My goal was to find, among 9 crystals of space group Cm, one whose bulk modulus comes to 33.01 GPa within 4.00 GPa. I ran MACE-MPA-0 calculations in MACE for one candidate at a time.

Earlier calculations give the volume per atom for each candidate, as follows:

| candidate | volume per atom (Å³) |
|---|---|
| GeSnS2 | 23.236 |
| Co7PtSiGe7 | 13.530 |
| Sc2AlGa3P3N3 | 16.172 |
| Si2Ge2Sn | 24.035 |
| Mg2Zn2CdO5 | 13.105 |
| Si5Ge2C3 | 13.897 |
| GdGa2InO6 | 12.998 |
| Zn3CdHg2S6 | 23.372 |
| YSc4AlN6 | 11.671 |

The choice was guided by earlier results on crystals of space group Cm: those with a larger volume per atom mostly have a lower bulk modulus. First up was Sc2AlGa3P3N3, at 85.53 GPa. That was too high. I tried GeSnS2 next, with a volume per atom of 23.236 Å³, which is larger, and found 34.80 GPa. So this one fits, and I did not need to look further.